Among 11 crystals that contain oxygen, we look for one whose band gap comes to 6.7 eV, with a tolerance of 0.2 eV. We compute the band gap candidate by candidate, using HSE06@PBE in GPAW. The crystal structures come from an earlier relaxation with LDA.

Before the search, we collect the known mean atomic mass of every candidate in a table.

<table>
<tr><th>candidate</th><th>mean atomic mass (u)</th></tr>
<tr><td>Li2TaNbO6 (R-3)</td><td>38.4</td></tr>
<tr><td>Y4ZrHfSi2O14 (Cm)</td><td>41.2</td></tr>
<tr><td>TaAlSiGeO8 (I-4m2)</td><td>36.4</td></tr>
<tr><td>Si2N2O (Cmc2_1)</td><td>20.0</td></tr>
<tr><td>Ge4SN4O (Cm)</td><td>39.5</td></tr>
<tr><td>GeSn3O8 (Immm)</td><td>46.4</td></tr>
<tr><td>In2Cd3SnO8 (Cm)</td><td>58.1</td></tr>
<tr><td>Ga2O3 (C2/m)</td><td>37.5</td></tr>
<tr><td>WO3 (P4/nmm)</td><td>58.0</td></tr>
<tr><td>Ba2SrCaSn4O12 (I4/mmm)</td><td>53.5</td></tr>
<tr><td>MgCd2O3 (Cm)</td><td>49.5</td></tr>
</table>

Earlier results show a trend for crystals that contain oxygen. When their mean atomic mass is higher, their band gap is mostly smaller, so I let this guide the choice. The search opens with Li2TaNbO6, which gives 4.9 eV. Because the result is too low, we move to a lower mean atomic mass and choose Si2N2O (20.0 u). Its result is 6.6 eV. The search stops here, after two runs, because this crystal meets the target closely enough.